**Screening crystals that contain indium for a target band gap**

To find a band gap of 0.797 eV within 0.090 eV among 12 crystals that contain indium, candidates are calculated one at a time with G0W0@PBE in VASP. Prior to these calculations, the structures were relaxed with PBE.

Each candidate's mean atomic mass, already known, is listed in the table.

```
candidate	structure	mean atomic mass (u)
GaIn3P4	P-43m	67
AlGa2InAs2P2	Pm	62
AlIn2P3	I-4m2	58
ScInN2	R-3m	47
Ga3InAs3P	Pmm2	72
VInO4	Cmmm	38
NaCaIn3P4	P-43m	59
InHO2	Pmn2_1	37
YAlIn2N4	Cm	50
Al2GaInN4	I-4	37
HfIn2GeO7	Cm	54
AlInAs2	P3m1	73
```

Previous results for crystals that contain indium link a higher mean atomic mass mostly to a smaller band gap, and the choice is based on this. The first candidate, Al2GaInN4, gives 3.076 eV. The value exceeds the target, so GaIn3P4, with a higher mean atomic mass of 67 u, comes next and gives 1.094 eV. The straight line through the last two results reaches the target near a mean atomic mass of 71 u. The nearest candidate left is Ga3InAs3P (72 u), with 0.835 eV. It is thus the crystal sought, identified after three runs.